The question here is which of 11 crystals that contain silicon has a longitudinal speed of sound of 4.002 km/s, to within 0.100 km/s. I calculated the longitudinal speed of sound of the candidates one after another with PET-OMat-S, using UPET 0.3.1. The mean atomic mass of each candidate is already known and is listed in the table below.

```
candidate           mean atomic mass (u)
Co2Ni6Si3Ge (P3m1)                 52.24
TiCoNiSi6 (I4mm)                   37.11
Si8GeSn3 (Cm)                      54.45
ZrCo6Si5Ge (P6mm)                  50.61
TaSiSn (P3_212)                   109.25
HfCo2Si (P4/mmm)                   81.11
CrSi2 (I4/mmm)                     36.06
V2Si3Ge (C2)                       43.13
Pd3Pt3SiGe2 (Pm)                  119.76
SiGe3Sn2 (P3m1)                    80.57
Ni2Pt6Si3Ge (Pm)                  120.40
```

Earlier results for crystals that contain silicon show that those with a higher mean atomic mass mostly have a lower longitudinal speed of sound. I used this trend to guide the choice of candidates. The search opened with HfCo2Si, which yielded 5.088 km/s. With the result too high, I selected TaSiSn, which has a higher mean atomic mass of 109.25 u. It yielded 4.827 km/s. Since the result is above the target, the next candidate was Ni2Pt6Si3Ge, with a higher mean atomic mass of 120.40 u. This gave 3.966 km/s. This crystal is therefore the one I was looking for.